# Finding the shear strain between [001] and [110] at which Si (diamond) reaches a target maximum zone-centre phonon frequency without LO shift

At which shear strain between [001] and [110] does the maximum zone-centre phonon frequency without LO shift of Si (diamond) come to 633.31 cm⁻¹, within 0.50 cm⁻¹? This was determined from EDIP calculations in LAMMPS. Only the settings 0, +1.5, +3 and +4.5 % are accessible in the present set of runs.

Our initial setting of 0 % gives 623.50 cm⁻¹. +1.5 % was tried next, because the first run, made at the end of the range of settings, gave a value that was too low and left candidates on one side only. It gave 627.38 cm⁻¹. That step was correct in direction but too short. At +4.5 %, further on, the result is 633.22 cm⁻¹. The result agrees with the target of 633.31 cm⁻¹ within the tolerance, so the search stopped here.